I look for the pressure that gives Sr2ZrTiO6 (Amm2) a minimum direct gap of 3.116 eV, within 0.010 eV. Method: LDA+U, run in SIESTA. All structures had been relaxed with PBEsol first. Only 0, 2, 4 and 6 GPa can be computed, so I stay with those.

At 0 GPa the result is 3.233 eV.

Since the first run sat at an extreme setting and gave too high a value, only one direction is left to search. The next run used 2 GPa. It gave 3.189 eV.

A straight line through the last two runs reaches the target at about 5.3 GPa. The nearest setting available is 6 GPa, which gives 3.036 eV.

The last two points, joined by a straight line, put the target near 3.9 GPa. Closest available: 4 GPa. It gives 3.115 eV.

This is close enough to 3.116 eV. The search ends after four runs.